**Pressure as a control of the lattice parameter a in In3Sb2P (I4/mmm)**

Using PBE in VASP, we search for the pressure at which In3Sb2P (I4/mmm) has a lattice parameter a of 4.165 Å, to within 0.004 Å. Calculations are available only at 0, 1, 2 and 3 GPa.

A first run at 0 GPa returns 4.214 Å. It is known that pressure usually shortens the lattice parameters. As the result was too high, the search moved to 2 GPa and obtained 4.164 Å. This value falls within the tolerance, and no further runs are needed. By interpolating between the runs, we estimate that exactly 4.165 Å corresponds to about 1.96 GPa.